# Searching films with (11-20) faces that contain arsenic for a target surface energy

We search 11 films with (11-20) faces that contain arsenic for one with a surface energy of 0.38 J/m², within 0.02 J/m². Each candidate is calculated in turn with PBEsol in GPAW. For each candidate the mean nearest-neighbour distance is already known from earlier calculations:

| candidate | crystal structure | film | mean nearest-neighbour distance (Å) |
|---|---|---|---|
| Ga2InAs3(11-20) | P3m1 | 8.2 Å | 2.48 |
| Co2AsI(11-20) | P-6m2 | 10.8 Å | 2.39 |
| Li2AlAuAs2(11-20) | R3m | 4.3 Å | 2.50 |
| AlGa2As3(11-20) | P3m1 | 10.0 Å | 2.45 |
| Al2GaAs3(11-20) | P3m1 | 10.1 Å | 2.45 |
| AlInAs2(11-20) | P3m1 | 16.6 Å | 2.49 |
| MgGeAsP(11-20) | R3m | 6.0 Å | 2.39 |
| BeGeAs2(11-20) | R3m | 5.7 Å | 2.28 |
| Al3As2P(11-20) | P3m1 | 5.9 Å | 2.40 |
| Al2BiAs(11-20) | P3m1 | 4.2 Å | 2.49 |
| AlCdAsSe(11-20) | R3m | 8.2 Å | 2.46 |

For films with (11-20) faces that contain arsenic, earlier results suggest that as the mean nearest-neighbour distance rises, the surface energy tends to fall. That helps in choosing which candidate to try.

We start with AlGa2As3(11-20), which gives 0.74 J/m². This is too high, so we go to a crystal with a larger mean nearest-neighbour distance: Li2AlAuAs2(11-20), whose mean nearest-neighbour distance is 2.50 Å. It gives 0.39 J/m². This crystal meets the target of 0.38 J/m², so the search stops after two runs.